Calculations with MACE-MPA-0 in MACE were used to find which of 11 crystals that contain hafnium has an elastic constant C12 of 107.54 GPa, within 5.00 GPa. We calculated one candidate at a time.

The volume per atom of each candidate is known from earlier calculations and is listed below.

```
candidate   structure  volume per atom (Å³)
Zr2HfN3        I4/mmm                12.056
RbScHf2O6      P4/mmm                15.201
HfTa2C3         P-3m1                11.527
HfTa3As2C2       P3m1                14.592
BaHf2PbO6      P4/mmm                14.625
Cs2HfCl6        Fm-3m                34.882
Hf4WSi5          R-3m                18.259
Hf4CrN5          I4/m                11.192
ZrHfSnO6         P3m1                11.157
ZrHfNbGeO8        I-4                10.957
SrHfAl2O6       P-3m1                12.205
```

The search is guided by a trend seen in earlier results for crystals that contain hafnium. In these, a larger volume per atom is mostly accompanied by a lower elastic constant C12. The first candidate was Zr2HfN3, with an elastic constant C12 of 213.69 GPa. The last result exceeded the target. We therefore moved to a larger volume per atom and calculated Hf4WSi5 (18.259 Å³), obtaining 71.45 GPa. A linear estimate based on the last two results points to a volume per atom of about 16.685 Å³. The next candidate was therefore RbScHf2O6, at 15.201 Å³, which gave 62.01 GPa. RbScHf2O6 did not follow the rule of thumb, since its result lay further from the target. The volume per atom is thus only a partial guide. With the result below the target, we turned to SrHfAl2O6, whose volume per atom of 12.205 Å³ is smaller. It yielded 109.07 GPa. It is therefore the crystal that was looked for. The search required four runs.